# The biaxial strain in the (001) plane at which Ga2PbO4 (Cc) reaches a target density

We look for the biaxial strain in the (001) plane that brings the density of Ga2PbO4 (Cc) to 6.27 g/cm³ within 0.01 g/cm³, using PET-OMat-S in UPET 0.3.1. The set of possible settings consists of -1.5, -0.75, 0, +0.75 and +1.5 % and nothing in between.

We start at +0.75 % and obtain 6.08 g/cm³. We know that stretching a crystal usually lowers its density. With the current value too low, this points to −0.75 %, which yields 6.21 g/cm³. The linear estimate from the last two runs points to about −1.44 %. We run at −1.5 %, the closest available setting, and obtain 6.27 g/cm³. The result meets the target 6.27 g/cm³ within the tolerance, and we stop here after three runs.